### Crystals with the wurtzite structure: screening by minimum optical phonon frequency

Search among 11 crystals with the wurtzite structure for a minimum optical phonon frequency of 145.2 cm⁻¹, tolerance 4.0 cm⁻¹. Each candidate run separately with PET-OMat-S in UPET 0.3.1. Known from earlier runs: the bulk modulus of each candidate. See the table.

```
candidate  bulk modulus (GPa)
CdS                        53
InAs                       47
ZnTe                       41
GaN                       171
InP                        58
CuO                       136
AlN                       189
CdSe                       45
LiCl                       24
InN                       119
GaSb                       44
```

Earlier results on crystals with the wurtzite structure: bulk modulus and minimum optical phonon frequency mostly rise together. A higher bulk modulus usually means a higher minimum optical phonon frequency. This guides which candidate to try.

Began with InN, which gives 87.5 cm⁻¹. Too low a result points to a higher bulk modulus, and GaN, at 171 GPa, is calculated next, yielding 146.2 cm⁻¹. This is the crystal we were looking for. The search ends.